To identify, among 10 crystals that contain scandium, a crystal with a band gap of 3.72 eV to within 0.10 eV, PBE calculations in CP2K are carried out for one candidate after another.

Previous calculations provide the volume per atom for all of the candidates. These values are given below.

| candidate | structure | volume per atom (Å³) |
|---|---|---|
| RbMgScN2 | P-4m2 | 20.7 |
| LaScAl2O6 | R32 | 10.5 |
| La2ScS3 | Immm | 23.0 |
| ScNbC2 | P4/mmm | 11.6 |
| Sc4GeO8 | C2/m | 12.3 |
| ScInN2 | C2 | 12.4 |
| ScZn2CuS4 | I-42m | 20.8 |
| Sc2ZrAs2SeS | Pmmm | 22.2 |
| Sc4Te3 | R-3m | 26.2 |
| Sc2CdSnO6 | P-6m2 | 13.8 |

The choice is guided by earlier results for crystals that contain scandium, in which the band gap is mostly smaller where the volume per atom is larger.

The calculation for Sc2ZrAs2SeS, the first candidate, yields 0.00 eV.

To raise the result, a candidate with a smaller volume per atom is needed, and ScNbC2 (11.6 Å³) is calculated next, giving 0.00 eV.

Being too low, the result points towards a smaller volume per atom. The choice falls on LaScAl2O6 (10.5 Å³), which gives 3.77 eV.

As the value lies within the tolerance of the target, this crystal is the one sought, found after three runs.